Lattice parameter c of ReMo3Te8 (Pmm2) and the share of Te replaced by Sb required for a given value

At what share of Te replaced by Sb does the lattice parameter c of ReMo3Te8 (Pmm2) reach 6.1131 Å, within 0.0020 Å? Calculations with r2SCAN+rVV10 in the unnamed code are used to answer this. The settings open to calculation are restricted to 0, 3.12, 6.25 and 12.5 %.

At 3.12 %, the starting point, the result is 6.1405 Å.
Since the result is too high and its trend with the setting is not yet known, a further run follows at 6.25 %, with 6.1284 Å.
The straight line through the two most recent results meets the target at about 10.2 %. The nearest possible setting is 12.5 %, and it gives 6.1135 Å.
This falls within the tolerance of the target, so the search ends.